Screening crystals that contain vanadium by Debye temperature

Among 14 crystals that contain vanadium, we look for one with a Debye temperature of 357.35 K, to within 20.00 K. Candidates are calculated one after another with PET-OMat-S in UPET 0.3.1. Known in advance for every candidate: the mean atomic mass.

\begin{tabular}{lrr}
\hline
candidate & structure & mean atomic mass (u) \\
\hline
TiV3Al2C2 & P3m1 & 34.83 \\
V7WN8 & P-3m1 & 40.78 \\
V3CdN & Pm-3m & 55.85 \\
VTlC2 & R3m & 69.84 \\
Ti2VSi & P4/mmm & 43.69 \\
ScVAs2 & R-3m & 61.44 \\
TaV2C3 & P-62c & 53.14 \\
Ta2Nb3V2C7 & R3m & 59.04 \\
VMoSn2O8 & Imm2 & 42.69 \\
VCo4Si & Pmc2\_1 & 52.46 \\
V3Bi3N8 & Pm & 63.70 \\
Nb2V2Si4As3P & I4mm & 54.65 \\
Ti3VW2N6 & Amm2 & 53.86 \\
Zr3VC4 & Pm-3m & 46.58 \\
\hline
\end{tabular}

The choice is guided by earlier results for crystals that contain vanadium: in these, a higher mean atomic mass mostly comes with a lower Debye temperature.

For Ta2Nb3V2C7, the first candidate, the calculated Debye temperature is 660.87 K. The last result is too high, so the next candidate has a higher mean atomic mass: VTlC2, with 69.84 u. It gives 320.54 K. To raise the result, V3Bi3N8 is taken next, with a lower mean atomic mass of 63.70 u. It gives 239.53 K. For V3Bi3N8, the value moved away from the target. This shows that the mean atomic mass is not the only factor. We continue. Since the value is below the target, we move to a lower mean atomic mass and take ScVAs2, whose mean atomic mass is 61.44 u. The result is 352.94 K. This crystal meets the target 357.35 K within the tolerance, so it is the one sought. The search ends after four runs.